To find the share of Co replaced by Rh that brings the transverse speed of sound of Al2CoRu (P4/mmm) to 4.00 km/s, within a tolerance of 0.01 km/s, a sequence of r2SCAN calculations was run with the unnamed code. Because runs can be performed only at 0, 33.3, 66.7 and 100 %, the discussion that follows is confined to these settings.

The search begins at 100 %, where the result is 3.93 km/s.

A value that is too low at the very end of the range leaves only the settings on one side to be tried, and the search accordingly moved to 66.7 %, where the result was 4.00 km/s. Since this meets the target of 4.00 km/s within the tolerance, the search ended here, having required two runs in all.